**Finding the right pressure for the volume per atom of Cu2PbAsP (P4mm)**

For Cu2PbAsP (P4mm), we want a volume per atom of 20.7 Å³ (within 0.1 Å³) and ask which pressure gives it. Calculations with PBE in VASP were used to find out. Our choice was restricted to the settings we could actually run, which were 0, 2, 4, 6 and 8 GPa.

The first run, at 6 GPa, gives 19.6 Å³. So far the value is too low. We know that pressure lowers the volume per atom, so the next step was 4 GPa, which gave 20.1 Å³. From a straight line through the last two runs we expect the target at about 1.6 GPa. The nearest setting is 2 GPa, giving 20.7 Å³. This meets the target of 20.7 Å³ within the tolerance, which ends the search.